For Co5Pd (P-6m2), the question is what biaxial strain in the (11-20) plane gives a strain normal to the plane of 1.212 %, within 0.200 %. Runs at different settings were calculated in VASP with PBE. Calculations can only be carried out at the following settings: -2.4, -1.2, +1.2 and +2.4 %.

A first run is made at +2.4 %, and it gives -1.705 %.

Because a crystal that is stretched in a plane usually gets thinner across it, and the value at this point is too low, it makes sense to move to +1.2 %. This run gave -0.941 %.

A linear estimate from the last two runs gives about -2.2 %. The next run is therefore made at -2.4 %, the nearest available setting, and gives 2.408 %.

Drawing a straight line through the last two results puts the target at about -1.1 %. The closest available setting is -1.2 %, and there the value is 1.082 %.

The result is within the tolerance, so the search is complete after four runs.